The mean nearest-neighbour distance across crystals that contain beryllium and how to hit a target

To find which of 8 crystals that contain beryllium has a mean nearest-neighbour distance of 1.65 Å within 0.01 Å, we run WC calculations in Quantum ESPRESSO, one candidate at a time.

The mean atomic mass is already known for each candidate and is listed below.

| candidate | mean atomic mass (u) |
|---|---|
| BeTe (zinc blende) | 68 |
| CaBe2Sb2 (P-3m1) | 60 |
| CaBe2As2 (P-3m1) | 42 |
| BeO (zinc blende) | 13 |
| BeTe (wurtzite) | 68 |
| CaBe2P2 (P-3m1) | 24 |
| BeTe (NiAs type) | 68 |
| BeTe (rock salt) | 68 |

Earlier work on crystals that contain beryllium suggests a helpful rule for them: where the mean atomic mass is higher, the mean nearest-neighbour distance is mostly larger as well. This guides the choice.

1. Starting with CaBe2As2, the calculation gives 2.44 Å.
2. With the result above the target, we try BeO, whose mean atomic mass of 13 u is lower. Its result is 1.65 Å.

It therefore matches the target of 1.65 Å, and the search is complete.